## Biaxial strain in the (0001) plane that gives ScAl2Ga3N6 (P31m) the wanted minimum direct gap

The workflow varies the biaxial strain in the (0001) plane for ScAl2Ga3N6 (P31m). It stops when the calculated minimum direct gap is within 0.02 eV of 2.95 eV. All runs use SCAN in VASP 6.6.1. Before these calculations, the structures had been relaxed with PBEsol. Only the settings -0.5, 0, +0.5 and +1 % are available for runs.

The search starts at -0.5 %. The result is 3.28 eV. An extreme setting was used first. Its result is too high. This leaves the settings on one side only. The workflow selects +0.5 % from them and obtains 3.06 eV. A linear estimate from the last two runs puts the target near +1.00 %. The closest setting that can be used is +1 %. It gives 2.94 eV. The result is close enough to the target. The search finishes after three runs.